Nb5CN4 (R-3m): the pressure required for a prescribed volume per atom

Calculations at the PBEsol level in VASP 6.6.1 were used to locate the pressure at which Nb5CN4 (R-3m) attains a volume per atom of 10.477 Å³, to within 0.020 Å³. Runs can be carried out only at 0, 3, 6 and 9 GPa, with no intermediate settings.

At 0 GPa, the initial run returns 10.611 Å³. With the current value too high, the choice of the next setting follows from the fact that pressure lowers the volume per atom. Accordingly, 3 GPa is calculated next and yields 10.515 Å³. The last step went in the right direction but not far enough, so we continued further to 6 GPa, which gives 10.424 Å³. No available setting reproduces 10.477 Å³ within the tolerance. The results for the neighbouring settings 3 GPa and 6 GPa enclose the target, and the one for 3 GPa, 10.515 Å³, comes closest. Interpolating linearly between them places the target at about 4.3 GPa.